Here the task is to find, among 12 crystals that contain germanium, a crystal with a mean nearest-neighbour distance of 2.430 Å, within 0.030 Å. The mean nearest-neighbour distance is calculated in VASP 6.6.1 with PBE+D3(BJ), candidate by candidate.

The candidates and their known mean atomic masses are as follows.

```
candidate          mean atomic mass (u)
Ge2SnPb3P6 (P31m)                  89.3
GeSeS (P2_1/m)                     61.2
GePbBr6 (P312)                     94.9
GeSn3Se3S5 (Pm)                    68.8
GeC7 (P-6m2)                       19.6
K2GeBr6 (P2_1/c)                   70.0
Si6GeSn5 (Cm)                      69.6
K2GeBr6 (P4/mnc)                   70.0
MgGeI2O2 (Pmm2)                    63.8
Ge5Se2S8 (P-3m1)                   51.8
Cr2SiGeTe6 (R3)                    97.0
MgCdGeSnO6 (R3)                    42.4
```

Among crystals that contain germanium, a higher mean atomic mass has mostly gone together with a larger mean nearest-neighbour distance in earlier results, and the choice of candidates follows this trend. The first candidate is K2GeBr6 (P4/mnc), whose mean nearest-neighbour distance comes out as 2.713 Å. The result is too high. The next candidate therefore has a lower mean atomic mass: Ge5Se2S8, at 51.8 u, which gives 2.439 Å. The value matches 2.430 Å within the tolerance, so this is the crystal sought.